### A target maximum zone-centre phonon frequency without LO shift among crystals of space group P-4m2 that contain sulfur

Which of 13 crystals of space group P-4m2 that contain sulfur has a maximum zone-centre phonon frequency without LO shift of 320.45 cm⁻¹, within 4.00 cm⁻¹? The maximum zone-centre phonon frequency without LO shift is calculated with Stillinger-Weber in LAMMPS 22 Jul 2025, one candidate at a time. Earlier calculations supply the mean nearest-neighbour distance for all candidates, which are listed here.

```json
[
  {"candidate": "Hg4Se3S", "mean nearest-neighbour distance (Å)": 2.6001},
  {"candidate": "Zn6Te5S", "mean nearest-neighbour distance (Å)": 2.5777},
  {"candidate": "Zn2TeS", "mean nearest-neighbour distance (Å)": 2.4557},
  {"candidate": "Cd2SeS", "mean nearest-neighbour distance (Å)": 2.5587},
  {"candidate": "Hg2SeS", "mean nearest-neighbour distance (Å)": 2.5663},
  {"candidate": "Hg6Te5S", "mean nearest-neighbour distance (Å)": 2.7379},
  {"candidate": "Hg6SeS5", "mean nearest-neighbour distance (Å)": 2.5462},
  {"candidate": "Hg2TeS", "mean nearest-neighbour distance (Å)": 2.6158},
  {"candidate": "ZnHgTeS", "mean nearest-neighbour distance (Å)": 2.5152},
  {"candidate": "Cd2TeS", "mean nearest-neighbour distance (Å)": 2.6204},
  {"candidate": "ZnCd2HgS4", "mean nearest-neighbour distance (Å)": 2.4639},
  {"candidate": "Cd6Te5S", "mean nearest-neighbour distance (Å)": 2.7457},
  {"candidate": "Hg4TeS3", "mean nearest-neighbour distance (Å)": 2.5731}
]
```

Earlier results for crystals of space group P-4m2 that contain sulfur show that those with a larger mean nearest-neighbour distance mostly have a lower maximum zone-centre phonon frequency without LO shift, and this guides the choice.

The search starts with Hg2TeS, which gives 332.37 cm⁻¹. That is too high, so a crystal with a larger mean nearest-neighbour distance comes next: Cd2TeS, with 2.6204 Å. It gives 362.45 cm⁻¹. Contrary to the rule of thumb, Cd2TeS lands further from the target. Mean nearest-neighbour distance alone does not decide the outcome, and the search continues. Since the value is too high, Hg6Te5S follows, with its larger mean nearest-neighbour distance of 2.7379 Å. The result is 320.28 cm⁻¹. This crystal is the one that was looked for, so the search ends here.